# Finding a wanted band gap among crystals that contain calcium

Using PBEsol in VASP, the band gap is calculated for candidates from a set of 12 crystals that contain calcium, one after another, until one reaches 0.9 eV within 0.1 eV. The table below lists the formation energy of each candidate, taken from earlier calculations.

```
candidate      structure  formation energy (eV/atom)
Ca2Ge2Te3Se3          Cm                      -0.654
CaCuSO              Pmmm                      -1.243
BaSr2CaZr4O12       Imm2                      -3.356
CaZrTiPbO6          Aem2                      -2.871
CaMgAsCl            Pmm2                      -1.272
CaHfAs2             R-3m                      -1.161
CaHF              P4/nmm                      -2.269
Ca2PBr              R-3m                      -1.637
Ca2ScBiO6         P4/mmm                      -2.333
Ca6As2Br3Cl3        Pmmm                      -1.961
Ca2SbI              R-3m                      -1.340
Ba2Ca2BiPS          I4mm                      -1.284
```

The choice is guided by earlier results for crystals that contain calcium, in which a higher formation energy was mostly accompanied by a smaller band gap.

The calculation for CaCuSO, the first candidate, gives 0.0 eV.

Since the result is below the target, a crystal with a lower formation energy is chosen next. This is Ca6As2Br3Cl3, whose formation energy is -1.961 eV/atom, and its result is 1.5 eV.

A straight line fitted to the previous two results reaches the target at a formation energy of about -1.674 eV/atom. Of those not yet calculated, Ca2PBr (-1.637 eV/atom) comes nearest and yields 1.4 eV.

The result lies above the target, so the search turns to CaMgAsCl, whose formation energy of -1.272 eV/atom is higher. Its calculated value is 0.0 eV.

A linear estimate from the last two results suggests a formation energy of roughly -1.507 eV/atom. The closest remaining candidate is Ca2SbI (-1.340 eV/atom), which yields 1.0 eV.

That result is within the tolerance, so this is the crystal that was sought.